# Finding a crystal with the right band gap among crystals that contain selenium

The question here is which of 10 crystals that contain selenium has a band gap of 0.252 eV, within 0.030 eV. We calculate the band gap one candidate at a time with PBEsol in VASP.

Earlier calculations give us the formation energy of every candidate, as listed here:

```json
[
  {"candidate": "La8Se3S3N4", "structure": "Pm", "formation energy (eV/atom)": -1.9306},
  {"candidate": "CdSe", "structure": "P6_3mc", "formation energy (eV/atom)": -0.5592},
  {"candidate": "ZnPb3SeS3", "structure": "Pm", "formation energy (eV/atom)": -0.4296},
  {"candidate": "Ta2NbVSe16", "structure": "I422", "formation energy (eV/atom)": -0.5281},
  {"candidate": "AlCdAuSe4", "structure": "R3m", "formation energy (eV/atom)": -0.3042},
  {"candidate": "CrCdSe2", "structure": "R3m", "formation energy (eV/atom)": -0.2455},
  {"candidate": "AlGaSe3", "structure": "R3c", "formation energy (eV/atom)": -0.6104},
  {"candidate": "Cd2Hg2Te3Se", "structure": "Pm", "formation energy (eV/atom)": -0.2721},
  {"candidate": "Hg3Pb3TeSe2S3", "structure": "P31m", "formation energy (eV/atom)": -0.1791},
  {"candidate": "Bi4TeSe", "structure": "P-3m1", "formation energy (eV/atom)": -0.1245}
]
```

Earlier results give a useful rule for crystals that contain selenium: where the formation energy is higher, the band gap is mostly smaller. We let this guide the choice.

Starting with AlCdAuSe4, the band gap is 0.000 eV.

This is below the target. The next crystal is AlGaSe3, whose formation energy of -0.6104 eV/atom is lower. It gives 0.185 eV.

With the value below the target, La8Se3S3N4 is tried next for its lower formation energy of -1.9306 eV/atom. The result is 0.929 eV.

Let's take stock after three runs. Going by the results so far and the rule we used to steer the search, the crystal we want should have a formation energy between -1.9306 eV/atom and -0.6104 eV/atom. None of the candidates we haven't tried yet falls in that window, so the search ends here without a match. The closest we got was AlGaSe3, at 0.185 eV.